The target for WMoSi2Ge2 (Amm2) is a density of 9.318 g/cm³, within 0.020 g/cm³. The setting to find is the biaxial strain in the (001) plane, and PET-OMAD-S calculations in UPET 0.3.1 are used for it. Only a fixed set of settings can be run here: 0, +1, +2 and +3 %.

At 0 %, the result is 9.454 g/cm³. We are too high at the moment. Since stretching a crystal usually lowers its density, +1 % is the sensible next step. It comes out at 9.305 g/cm³. That matches 9.318 g/cm³ within the tolerance, so no more runs are needed.